We want to find the strain along [001] under uniaxial stress at which AlGaIn4N6 (Cm) has a minimum direct gap of 0.431 eV, give or take 0.007 eV. The runs use PBEsol in VASP 6.6.1. Only the settings -2, -1, 0, +1 and +2 % can be computed, and the search is restricted to these values.

A first run at 0 % yields 0.366 eV. The value is below the target. With only one point we cannot tell the direction, so we try -2 % next and get 0.432 eV. Since this is within the tolerance, we stop here.